### Selecting among films with (110) faces by electron affinity

We look among 9 films with (110) faces for one with an electron affinity of 1.424 eV, to within 0.100 eV. Each candidate is calculated separately with HSE06@PBE in GPAW 26.7.0. The structures used here were first relaxed with PBEsol. The tabulated values were then calculated on those fixed structures.

From earlier calculations, the band gap of each candidate is already known:

| candidate | crystal structure | film | band gap (eV) |
|---|---|---|---|
| ZrSiO4(110) | F-43m | 5.8 Å | 3.1 |
| RbCl(110) | CsCl type | 16.5 Å | 5.6 |
| C(110) | diamond | 15.1 Å, H-capped | 2.7 |
| BaO(110) | rock salt | 9.8 Å | 2.6 |
| Ga5Sb2As3(110) | – | 10 Å, Sb at the surface | 0.9 |
| Zn3Se2O(110) | – | 12 Å, O at the surface | 1.4 |
| HfNF(110) | half-Heusler | 16.3 Å | 4.3 |
| ZnCdTe2(110) | I-42d | 6.7 Å | 2.3 |
| MgCdTe2(110) | I-42d | 6.9 Å | 2.6 |

Among films with (110) faces, a larger band gap has mostly gone with a smaller electron affinity in earlier results, and this guides which candidate to try next.

First up is Ga5Sb2As3(110), with a calculated electron affinity of 3.863 eV. Since the value is too high, the next choice is ZrSiO4(110), whose band gap of 3.1 eV is larger. It yields 3.627 eV. To bring the value down toward the target, we try a larger band gap. RbCl(110), at 5.6 eV, gives 0.913 eV. Since the value is too low, the next choice is HfNF(110), whose band gap of 4.3 eV is smaller. It yields 1.435 eV. This is close enough to the target, and the search among the candidates ends here after four runs.